Among 11 crystals of space group Pm that contain nitrogen, one with a mean nearest-neighbour distance of 1.93 Å, within 0.02 Å, was searched for by calculating candidates one by one with PET-OMAD-S in UPET 0.3.1. Already known for all candidates, the mean atomic mass is shown below.

| candidate | mean atomic mass (u) |
|---|---|
| YSc4InN6 | 39.0 |
| ZrHf3Ti2N6 | 67.2 |
| ScAlGa2N4 | 33.4 |
| Y3GaN4 | 49.1 |
| ZrHf3CN3 | 85.1 |
| ScGa2BN4 | 31.4 |
| HfSi4PbN8 | 43.6 |
| Ta2WCN2 | 97.6 |
| TaNb2CN2 | 67.8 |
| AlGa2SbN4 | 43.0 |
| Ga3In2Sb3N8 | 57.3 |

In earlier results for crystals of space group Pm that contain nitrogen, those with a higher mean atomic mass were mostly found to have a larger mean nearest-neighbour distance, and the candidates were selected accordingly.

For Y3GaN4, the first candidate, the calculated mean nearest-neighbour distance is 2.12 Å. Next, ScAlGa2N4 was chosen for its lower mean atomic mass of 33.4 u, since the previous value was too high. It yields 1.93 Å. The search among crystals stopped here, with the sought crystal identified after two runs.